For Hf6CN3 (Pm), the biaxial strain in the (100) plane was sought at which the calculated strain normal to the plane equals -0.304 % within 0.070 %. All runs used r2SCAN in VASP 6.6.1. Only the settings -1.5, -0.75, +0.75 and +1.5 % were accessible in the calculations.

A value of 0.339 % is obtained in the first run, at -0.75 %. So far the result is too high, and a crystal that is stretched in a plane usually gets thinner across it. The search therefore moves to +1.5 %, where the value is -0.656 %. Joining the last two runs by a straight line gives an estimate of about +0.70 %, and the closest setting that can be used, +0.75 %, gives -0.333 %. With this value inside the tolerance, the search is complete.